### Finding the pressure that gives Sr3Hf2O7 (I4/mmm) a chosen lattice parameter c

This section searches for the pressure that brings the lattice parameter c of Sr3Hf2O7 (I4/mmm) to 20.84 Å, to within 0.02 Å, using PET-OMat-S calculations in UPET. The choice is limited to 0, 1.5, 3, 4.5 and 6 GPa, since these are the only settings at which runs can be made.

At 0 GPa, the first run yields 21.02 Å. Here the value is too high, and pressure usually shortens the lattice parameters. This points to 3 GPa as the next setting, which yields 20.87 Å. That step was in the right direction but too small, and the next run is at 6 GPa. It yields 20.72 Å. Since the results at 3 GPa and 6 GPa are on opposite sides of the target, a run at 4.5 GPa, which lies in between, follows. It gives 20.79 Å. The search ends without a match. The target, 20.84 Å, lies between the results of the neighbouring settings 3 GPa and 4.5 GPa, and both miss it by more than the tolerance. The nearest is 3 GPa at 20.87 Å, and linear interpolation places the target near 3.6 GPa.